**Formation energy among crystals of space group Cmmm**

The question: which of 8 crystals of space group Cmmm has a formation energy of -2.62 eV/atom, within 0.09 eV/atom? The formation energy is calculated with r2SCAN in the unnamed code, for one candidate at a time.

We start from known values. Earlier calculations give the mean nearest-neighbour distance listed here for each candidate.

| candidate | mean nearest-neighbour distance (Å) |
|---|---|
| YIn3N4 | 2.3327 |
| TaNb3Se8 | 2.5423 |
| InSbS4 | 2.5322 |
| CaSnS2 | 2.8748 |
| LaCdNiSi | 2.5770 |
| BiVO4 | 1.9417 |
| La3Pb7 | 3.3641 |
| VAlO4 | 1.8617 |

We use a rule from earlier results for crystals of space group Cmmm. A larger mean nearest-neighbour distance usually comes with a higher formation energy. This guides the choice.

1. Our first choice is TaNb3Se8. The calculation gives -0.77 eV/atom.
2. Too high. The next candidate should have a smaller mean nearest-neighbour distance. We take BiVO4 (1.9417 Å), which gives -1.76 eV/atom.
3. A smaller mean nearest-neighbour distance should bring the value down. So we try VAlO4, at 1.8617 Å. The result is -2.76 eV/atom.

No match, then. The mean nearest-neighbour distance of the wanted crystal ought to lie between 1.8617 Å and 1.9417 Å. That follows from the results and from the rule that guided the search. Yet none of the remaining candidates has a mean nearest-neighbour distance in that range. The best result was for VAlO4: -2.76 eV/atom.